### The minimum direct gap of crystals that contain germanium and the choice of a candidate

The aim is to find, among 9 crystals that contain germanium, one with a minimum direct gap of 2.55 eV within 0.09 eV. Candidates are calculated one at a time with PBE in VASP.

From earlier calculations, the candidates have the following values of volume per atom.

```
candidate	volume per atom (Å³)
Rb2GeF6 (P-3m1)	16.95
TiGeO4 (Pmmm)	10.26
Si7Ge (Cmm2)	21.97
Ge3As4 (P-43m)	24.04
TiGeO4 (Pnc2)	10.03
TiGeO4 (Pmn2_1)	10.23
HfSi2Ge3N8 (Pm)	12.68
SiGe2PbS5 (Cm)	22.99
MgGeN2 (Pna2_1)	12.06
```

Within crystals that contain germanium, earlier data show that crystals with a larger volume per atom mostly have a smaller minimum direct gap. This is used to direct the search.

The search begins with HfSi2Ge3N8. Its minimum direct gap is calculated as 2.28 eV. Since the result is too low, MgGeN2 is chosen next for its smaller volume per atom of 12.06 Å³. The result is 2.64 eV. This matches the target of 2.55 eV within the tolerance, so the search is complete.